# Finding a target mean nearest-neighbour distance within crystals of space group Imm2

The question is which of 14 crystals of space group Imm2 reaches a mean nearest-neighbour distance of 2.2979 Å, within 0.0200 Å. I compute the candidates one by one with PET-OMAD-S in UPET.

I already have the mean atomic mass for every candidate, as listed here.

```
candidate   mean atomic mass (u)
GaIn4Sb4P                 104.70
Si3GeSn2                   65.72
SiGe8C                     62.11
ZrHfTiN3                   59.93
Ga5Bi3P2                  103.75
Ga3SbAs2                   80.13
Zr3Hf3N8                   65.80
GeSb2Te2S2                 90.78
Ge4Sn2Pb3C                116.16
Ga5As3P2                   63.53
AlB4Sb5                    67.90
Ge5Sn                      80.31
AlIn2Sb2P                  88.52
Hf3Pb3N8                   90.65
```

For crystals of space group Imm2, a higher mean atomic mass has mostly gone with a larger mean nearest-neighbour distance in earlier results, and this guided my choice.

I start with GeSb2Te2S2, whose mean nearest-neighbour distance comes out at 2.5987 Å. Since the value is above the target, I choose ZrHfTiN3, whose mean atomic mass is lower at 59.93 u. Its result is 2.1856 Å. A straight line through the last two results puts the target at a mean atomic mass of about 68.32 u. Of the remaining candidates, AlB4Sb5 comes nearest (67.90 u), and it gives 2.3080 Å. So this crystal is the one I was looking for, found after three runs.